Target volume per atom of TaWS4 (P-6m2) and the corresponding biaxial strain in the (0001) plane

A volume per atom of 18.7 Å³, within 0.1 Å³, was sought for TaWS4 (P-6m2) by varying the biaxial strain in the (0001) plane. All runs were performed with PBE+D3(BJ) in VASP 6.6.1. Results can be obtained at -2, -1, 0, +1 and +2 %, and at no other settings.

The first run, at −2 %, gave 17.5 Å³. Because stretching a crystal usually gives it more volume, a value that is too low indicates on which side the next setting should lie. Accordingly, 0 % was tried, with a result of 18.1 Å³. A linear estimate from the last two runs places the target near +2.0 %. The run was made at +2 %, the closest setting available, and gave 18.7 Å³. This result is within the tolerance, so the search was concluded.